The question here is what biaxial strain in the (0001) plane brings the mean nearest-neighbour distance of NbW2MoS8 (P3m1) to 2.4299 Å, to within 0.0008 Å. Calculations with PBE+D3(BJ) in VASP 6.6.1 answer it. The settings we could run are -0.8, 0, +0.8 and +1.6 %. Nothing in between was computed.

At 0 % the result is 2.4187 Å. Stretching a crystal usually moves its atoms apart. Given that the value is too low, +0.8 % is the sensible next setting, and it gives 2.4241 Å.

Drawing a straight line through the last two results puts the target near +1.66 %. I ran the nearest setting, +1.6 %, and got 2.4298 Å. That is within the tolerance, so the search stops here.